# Matching a required lattice parameter a within a set of crystals with the spinel structure that contain selenium

The question considered is which of 8 crystals with the spinel structure that contain selenium reaches a lattice parameter a of 10.77 Å, with a tolerance of 0.04 Å. The lattice parameter a is computed candidate by candidate, with PET-MAD-S 1.6 in UPET.

The mean atomic mass of each candidate is already known and is listed below.

```json
[
  {"candidate": "Sc2ZnSe4", "mean atomic mass (u)": 67},
  {"candidate": "MgAl2Se4", "mean atomic mass (u)": 56},
  {"candidate": "Al2CdSe4", "mean atomic mass (u)": 69},
  {"candidate": "MgSc2Se4", "mean atomic mass (u)": 61},
  {"candidate": "Y2CdSe4", "mean atomic mass (u)": 87},
  {"candidate": "CaY2Se4", "mean atomic mass (u)": 76},
  {"candidate": "Na2WSe4", "mean atomic mass (u)": 78},
  {"candidate": "In2CdSe4", "mean atomic mass (u)": 94}
]
```

In earlier results for crystals with the spinel structure that contain selenium, the lattice parameter a was mostly larger when the mean atomic mass was higher. This tendency is used to select among the candidates. The first calculation, for CaY2Se4, yields 11.99 Å. As the result exceeds the target, the next candidate should have a lower mean atomic mass. MgAl2Se4, with 56 u, yields 10.75 Å. This crystal is the one that was sought, and the search ends here.